Suppose we want the volume per atom of CaS (rock salt) to be 23.0 Å³, within 0.1 Å³. At which biaxial strain in the plane normal to [111] does this happen? We find out through calculations with PBE, run in the unnamed plane-wave code. Only -2.5, -0.83, 0, +2.08 and +2.5 % are available as settings for the runs, and any answer must be chosen from among them.

To get started, we calculate at 0 % and obtain 23.3 Å³.

With a value that is too high, we can use what physics tells us to pick the next setting. In this case stretching a crystal usually gives it more volume, which points toward −0.83 %, and that setting gives 23.0 Å³.

The result lies within the tolerance, which means the search is finished. Reaching 23.0 Å³ took two runs.